The question addressed is which of 8 films that contain barium reaches a work function of 3.808 eV, within 0.060 eV. The work function is obtained candidate by candidate from PBE calculations in CP2K.

The candidates and their mean nearest-neighbour distance, as known from earlier calculations, are given in the table below.

```
candidate          crystal structure                     film  mean nearest-neighbour distance (Å)
Ba3Zn6Bi2As4(101)                  –  12 Å, Bi at the surface                               2.7306
BaCr2As2(101)                 I4/mmm                    3.9 Å                               2.6261
BaSr(010)                          –  13 Å, Ba at the surface                               4.1314
Ba3Sr2Si5(001)                     –  10 Å, Sr at the surface                               2.8700
BaSi(001)                          –  10 Å, Ba at the surface                               2.8830
BaSr2Ca(010)                       –  13 Å, Ca at the surface                               4.0355
BaRu2As2(101)                 I4/mmm                   11.9 Å                               2.6333
BaNi2As2(010)                   C2/m                    8.4 Å                               2.5192
```

In earlier results for films that contain barium, the crystals with a larger mean nearest-neighbour distance mostly have a smaller work function. The search makes use of this.

1. Ba3Zn6Bi2As4(101) is calculated first. Its work function is 3.664 eV.
2. As the result falls short of the target, the next candidate should have a smaller mean nearest-neighbour distance. BaCr2As2(101), at 2.6261 Å, is chosen and yields 3.745 eV.
3. The last two results, joined by a straight line, point to a mean nearest-neighbour distance of about 2.5448 Å. Calculation for the nearest remaining candidate, BaNi2As2(010) with 2.5192 Å, returns 3.844 eV.

It is thus the crystal that was sought, and the search ends here.